## Finding the biaxial strain in the (001) plane at which ZrO2 (P4_2/nmc) reaches a given minimum direct gap

ZrO2 (P4_2/nmc): which biaxial strain in the (001) plane gives a minimum direct gap of 4.28 eV, to within 0.04 eV? Calculations with PBEsol in FLEUR MaX-R8.1 should answer this. All crystal structures had first been relaxed with PBE. We are restricted to -3, -1.5, 0, +1.5 and +3 %. Any other setting cannot be run.

First run at +3 %: 3.50 eV.

A value below the target at the end of the range leaves only one direction open. The run with 0 % comes next and gives 4.06 eV.

A straight line through the last two runs reaches the target at about -1.2 %. Nearest available setting is -1.5 %, which gives 4.16 eV.

From a linear estimate the target lies at about -3.3 %. The run at -3 %, as near as is available, gives 4.27 eV.

Inside the tolerance, so search finished. Total: four runs.